Using PBEsol in VASP 6.6.1, I searched for the pressure that brings the minimum direct gap of Cs2O (R-3m) to 2.51 eV, within 0.02 eV. The available settings are 0, 1.5, 3 and 4.5 GPa. No runs are possible between or beyond these values.

The first run, at 1.5 GPa, gave 2.12 eV. The value is too low, and one run alone does not show the direction. A second run at 4.5 GPa gave 2.50 eV. Since this lies within the tolerance, no further runs were needed. The search took two runs in total.